Biaxial strain in the (10-10) plane needed for a chosen volume per atom in Si7Ge5 (P3m1)

The aim here is to find the biaxial strain in the (10-10) plane at which Si7Ge5 (P3m1) has a volume per atom of 20.93 Å³, give or take 0.02 Å³. Each run uses Tersoff in LAMMPS 22 Jul 2025. Runs can be done only at -1.5, -1, -0.5 and 0 %, and at no other settings.

The first run, at -1.5 %, gives 20.62 Å³.

The value so far is too low. Since stretching a crystal usually gives it more volume, the next run uses -0.5 %, which gives 20.92 Å³.

This is close enough to 20.93 Å³, and the search ends.